The goal is the pressure that brings the lattice parameter a of ZrMn4Al8 (I4/mmm) to 8.5953 Å, within 0.0070 Å. We calculate with vdW-DF-cx in SIESTA. The data set contains runs at 0, 2, 4, 6 and 8 GPa only.

Starting at 0 GPa, the calculation gives 8.6712 Å.
So far the result is too high. Because pressure usually shortens the lattice parameters, the next run uses 4 GPa and obtains 8.5984 Å.
With this result inside the tolerance, the search is complete.